Calculations with VASP 6.6.1, using PBEsol, are employed to determine the biaxial strain in the (001) plane at which the in-plane stress of TiNbAl5Cu (P4/mmm) equals 5.426 GPa to within 0.600 GPa. Calculations are, however, available only at -2, -1, +1 and +2 %, so the answer must be drawn from these settings alone.

The calculation at +1 % returns 2.638 GPa. +2 % is the setting taken next. The reasoning is straightforward: the value is at present too low, and more stretching needs more tensile stress. At +2 % the calculation gives 5.030 GPa. With the target met to within the tolerance, nothing further is required.